Here we search among 8 crystals of space group Pm that contain sulfur for one with a volume per atom of 27.6 Å³, within 0.2 Å³. Each candidate is calculated in turn with r2SCAN+D4 in the unnamed code. The mean atomic mass of each candidate is already known and is listed below.

\begin{tabular}{lr}
\hline
candidate & mean atomic mass (u) \\
\hline
In4Se3S & 91.0 \\
In4TeSe2S & 97.1 \\
Bi4Se5S & 126.3 \\
Zn8TeSe3S4 & 63.5 \\
Cd8TeSe3S4 & 87.0 \\
Bi4SeS5 & 107.5 \\
MgZnCd2S4 & 55.3 \\
Zn4Cd4TeSe3S4 & 75.2 \\
\hline
\end{tabular}

Earlier results for crystals of space group Pm that contain sulfur show that those with a higher mean atomic mass mostly have a larger volume per atom, and we use this to guide the choice.

1. The first candidate is In4TeSe2S, and its volume per atom comes out as 30.8 Å³.
2. To bring the result down, we choose Zn4Cd4TeSe3S4, whose mean atomic mass is lower at 75.2 u. The calculation gives 24.4 Å³.
3. A linear estimate from the last two results places the target near a mean atomic mass of 86.2 u. The closest remaining candidate is Cd8TeSe3S4, at 87.0 u, which gives 27.5 Å³.

The value agrees with the target within the tolerance, and the search is complete after three runs.